For Ga2In2SbAs3 (R3m), the thickness of a film with (11-20) faces that gives an ionisation energy of 4.881 eV, within 0.010 eV, is sought with PBEsol calculations in VASP. The search is limited to runs at 4.2, 6.4, 8.5 and 10.6 Å.

A first calculation at 4.2 Å yields 5.097 eV. The first run used the extreme setting and gave a value that is too high, so only settings on one side remain. The next is 6.4 Å, which gives 4.884 eV. This is within tolerance of the target, 4.881 eV, and the search ends after two runs.